### The pressure that gives Cu6PtIr3 (P-6m2) a chosen density

For Cu6PtIr3 (P-6m2), the density depends on pressure. The aim is a value of 14.614 g/cm³, within 0.030 g/cm³. The calculations are done with SevenNet-0 in SevenNet. The settings at which a calculation may be performed are restricted to 0, 2, 4, 6 and 8 GPa.

Start at 0 GPa. The result is 14.180 g/cm³. So far the result was too low. It is known that pressure raises the density. That pointed to 2 GPa as the next setting. The run gave 14.335 g/cm³.

A linear estimate puts the target near 5.6 GPa. The nearest setting available is 6 GPa. There the result is 14.634 g/cm³. This result is within the tolerance. In total the search used three runs.